We search 10 crystals of space group C2 that contain oxygen for a band gap of 3.454 eV, within 0.100 eV. Candidates are calculated one by one with PBE in CP2K.

The formation energy of every candidate is known from earlier calculations. The table lists them.

```
candidate   formation energy (eV/atom)
Nb2ZnCdO7                        -2.12
Sc2B2S5O                         -1.38
ZrTi2O6                          -3.05
Ti3Ge3S2O2                       -0.97
Li2HfWO6                         -2.62
SiGeSn2O8                        -1.61
Ti3Sn3S2O2                       -1.01
Ti3Si3S2O2                       -1.04
Ti3Pb3S2O2                       -1.00
Li4YNbO6                         -2.58
```

Earlier results on crystals of space group C2 that contain oxygen show formation energy and band gap moving in opposite directions in most cases. So a higher formation energy points to a smaller band gap. The first calculation, for SiGeSn2O8, gives a band gap of 2.538 eV. The result falls short of the target, so a lower formation energy is needed. Nb2ZnCdO7 has -2.12 eV/atom and gives 3.195 eV. This lies below the target. We move to a lower formation energy and pick Li4YNbO6 (-2.58 eV/atom). It gives 3.417 eV. So this crystal is the one. The search took three runs.